Selection of a crystal by volume per atom among crystals that contain phosphorus

Which of 13 crystals that contain phosphorus has a volume per atom of 30.248 Å³ within 0.600 Å³? Candidates are calculated one after the other with SevenNet-l3i5 in SevenNet.

The following table lists the candidates with their mean atomic masses, which are known beforehand.

```
candidate	structure	mean atomic mass (u)
In3As2P	Pmm2	87.5
Li3Bi2PS6	P-3m1	55.2
SrHfP2	R-3m	82.0
Zn2PCl	P-6m2	49.3
ScInP2	P4/mmm	55.4
In3AgP2Te2	P-4m2	96.2
Ga6As5P	P3m1	68.7
YNi2P2	I4/mmm	53.6
GaBP2	P-4m2	35.6
Nb4BPO2	P-3m1	55.7
Sc2InAs2P	P-6m2	64.3
Al2PN	R3m	24.7
Al2GaAs2P	P3m1	50.8
```

Earlier results show that volumes per atom of crystals that contain phosphorus mostly rise with their mean atomic masses. The choice of candidates follows this. In3As2P is calculated first and gives 28.580 Å³. Since the value is below the target, In3AgP2Te2 is chosen next for its higher mean atomic mass of 96.2 u. It yields 30.515 Å³. This is the required crystal. The search is complete after two runs.